Out of 15 crystals of space group I-4m2 that contain arsenic, we wanted the one whose basal-plane lattice thermal conductivity at 300 K is 66.56 W/(m K), give or take 1.00 W/(m K). Each candidate was calculated in turn with PBEsol, using VASP 6.6.1. Here is the transverse speed of sound of each candidate, taken from earlier calculations:

| candidate | transverse speed of sound (km/s) |
|---|---|
| AlGa2In2As5 | 2.6 |
| Ga2InAsP2 | 2.9 |
| In3AsP2 | 2.4 |
| GaB2SbAs2 | 3.6 |
| Ga2InSb2As | 2.2 |
| Ga3AsP2 | 3.3 |
| Al2GaAs2P | 3.3 |
| In2CuAsS2 | 2.2 |
| Al3As2N | 3.5 |
| Ga3SbAs2 | 2.6 |
| In2CuAsTe2 | 1.9 |
| AlGa2As2P | 3.2 |
| Ga3As2P | 3.1 |
| Ga2InBi2As | 1.7 |
| AlIn2As3 | 2.4 |

Earlier results for crystals of space group I-4m2 that contain arsenic show that those with a higher transverse speed of sound mostly have a higher basal-plane lattice thermal conductivity at 300 K. That gives a sensible way to choose which candidate to try.

The search begins with AlIn2As3. Its basal-plane lattice thermal conductivity at 300 K is 16.51 W/(m K).

That is too low, so the next candidate should have a higher transverse speed of sound: GaB2SbAs2, with a transverse speed of sound of 3.6 km/s. It gives 66.58 W/(m K).

This crystal is the answer, since its result is within the tolerance of the target.